rev-vdW-DF2 calculations in CP2K are used to find the strain along [010] under uniaxial stress at which the minimum direct gap of Ta2O5 (C2/m) equals 3.40 eV to within 0.01 eV. The crystal structures used here had been relaxed beforehand with PBEsol. Runs are available at -1.6, -0.8, 0, +0.8 and +1.6 % and at no other settings.

At 0 %, the starting point, the calculation yields 3.37 eV. This is too low. With a single run we cannot tell which direction to move, so a second run is made at -1.6 %. It gives 3.42 eV. The linear estimate from the last two runs is about -0.96 %. The nearest setting we can use is -0.8 %, and it gives 3.40 eV. The result is close enough to the target of 3.40 eV, and no further runs are needed.